### Which strain along [100] under uniaxial stress brings SiO2 (rutile) to the target volume per atom?

Here we search for the strain along [100] under uniaxial stress at which the volume per atom of SiO2 (rutile) equals 8.04 Å³ to within 0.01 Å³, using RPBE+D3 in VASP. Calculations are only available at the following settings: -1, 0, +1 and +2 %.

Our first run is at 0 % and gives 8.00 Å³.

With the value too low at this point, the physics helps: stretching a crystal usually gives it more volume. Following that, the next setting is +1 %, which gave 8.04 Å³.

This is close enough to the target of 8.04 Å³, and the search ends after two runs.